### Searching crystals of three elements for a wanted elastic constant C11

To find which of 14 crystals of three elements comes within 20 GPa of an elastic constant C11 of 529 GPa, I ran MACE-MPA-0 in MACE for one candidate at a time.

Below is the volume per atom of each candidate, taken from earlier calculations.

| candidate | volume per atom (Å³) |
|---|---|
| La5ScO9 (R3) | 16.173 |
| FeCo2Pt2 (I4/mmm) | 13.220 |
| Y3AlO6 (R3) | 13.014 |
| ZnNi2Ge (Heusler) | 12.360 |
| ZrNbN (P3m1) | 14.765 |
| CaNbO3 (cubic perovskite) | 13.170 |
| MgCd3Se4 (P3m1) | 29.505 |
| TaGaO4 (I4_1/amd) | 11.330 |
| Zr5NbN6 (P-3m1) | 12.020 |
| HfTiC2 (P4/mmm) | 11.573 |
| TaCo3Ru2 (P3m1) | 13.188 |
| InNi6Sn (P-6m2) | 12.965 |
| Sc3Sb2S (P-3m1) | 22.847 |
| Ti5C2N3 (I4/mmm) | 9.858 |

For crystals of three elements, earlier results show a lower elastic constant C11 mostly in those with a larger volume per atom. The search follows this.

La5ScO9 comes first. The calculation gives 156 GPa.

That is too low, so the next candidate has a smaller volume per atom: Ti5C2N3, at 9.858 Å³. It gives 519 GPa.

That meets the target of 529 GPa, and the search stops after two runs.